# Search among crystals that contain indium for a wanted formation energy

One candidate at a time, the formation energy is calculated with PBEsol in VASP 6.6.1 until one of 11 crystals that contain indium gives −0.242 eV/atom within 0.060 eV/atom. The table gives the known mean atomic mass of each candidate.

```
candidate	mean atomic mass (u)
MgGaInO4 (Imma)	38.98
La3InO (Pm-3m)	109.51
LiGa3In3Bi (P4mm)	96.19
Sc2GaIn3Cu6O12 (P-31m)	44.89
GaIn3P4 (R3m)	67.26
MnInO3 (Pnma)	43.55
In3Ag3Sn2 (Pmm2)	113.19
ScInBN3 (P3m1)	35.43
SrIn2H2 (P-3m1)	63.86
InNi2AuBi (P3m1)	127.63
In3Au (Immm)	135.36
```

Among crystals that contain indium, those with a higher mean atomic mass have mostly had a higher formation energy in earlier results. The choice follows this trend. Run 1: LiGa3In3Bi. Result −0.041 eV/atom. The result is too high. The next candidate is GaIn3P4, with a lower mean atomic mass of 67.26 u. It gives −0.227 eV/atom. This crystal is the one sought. Search complete.